The lattice parameter a of GaAuTeS (R3m) as a function of the pressure

The target is a lattice parameter a of 4.1634 Å for GaAuTeS (R3m), with a tolerance of 0.0010 Å. The setting to be varied is the pressure. All runs use PBE+D3(BJ) in VASP 6.6.1. The choice of setting is limited. A run can be made at 0, 0.5, 1 and 1.5 GPa only.

The search starts at 0 GPa, which gives 4.1922 Å. The current value is too high. We recall that pressure usually shortens the lattice parameters. This points to 0.5 GPa as the next setting, and the calculation gives 4.1825 Å. A linear estimate from the last two results points to about 1.48 GPa. We take the closest setting, 1.5 GPa, and obtain 4.1640 Å. This is within the tolerance. No further run is needed.

The table gives every run from the steps above. Rows follow the order of calculation.

| pressure (GPa) | a (Å) |
|---|---|
| 0 | 4.1922 |
| 0.5 | 4.1825 |
| 1.5 | 4.1640 |